This section determines the share of Ti replaced by Hf that brings the mean nearest-neighbour distance of Ti3MoN2 (Imm2) to 2.0316 Å, to within 0.0060 Å, using PBEsol as implemented in Quantum ESPRESSO. Calculations are available only at the settings 0, 33.3, 50, 83.3 and 100 %.

A first calculation at 100 % gives a value of 2.1303 Å. First run: extreme setting, value too high. Only the settings on one side remain, so 50 % comes next. Result: 2.0602 Å. The last two results, joined by a straight line, point to about 30 %. Since the nearest available setting is 33.3 %, the next run is made there. It gives 2.0325 Å. That result is within the tolerance, and the search is complete after three runs.